# Selection by effective hole mass among crystals that contain magnesium

The effective hole mass of 12 crystals that contain magnesium is calculated one candidate at a time, with HSE06 in VASP, until one comes within 0.040 mₑ of 0.234 mₑ. The minimum direct gap of each candidate, known from earlier calculations, is listed in the following table.

```
candidate           minimum direct gap (eV)
La2MgTiO6 (R-3)                         5.1
MgPb2SeS2 (P-3m1)                       1.3
Mg2ZnCdO4 (P3m1)                        2.3
LiMg2AlSe4 (I-42m)                      3.9
SrMgO2 (P4/mmm)                         3.5
MgZn3Se4 (P-4m2)                        2.6
Mg5TeSe4 (I4/m)                         2.4
MgPbP2 (I-42d)                          1.1
Mg2GaAgS4 (I-42m)                       3.4
MgZrAlIr (F-43m)                        2.0
Mg2PN3 (Cmc2_1)                         5.8
MgGeSb2 (I-42d)                         0.9
```

Among crystals that contain magnesium, earlier calculations indicate that those with a larger minimum direct gap generally also have a larger effective hole mass, and the selection was made on this basis.

For the first candidate, MgGeSb2, the effective hole mass comes out as 0.140 mₑ. The result lies below the target, so MgPbP2, whose minimum direct gap is larger at 1.1 eV, is calculated next. It yields 0.245 mₑ. Its value lies within the tolerance, and it is thus the crystal sought.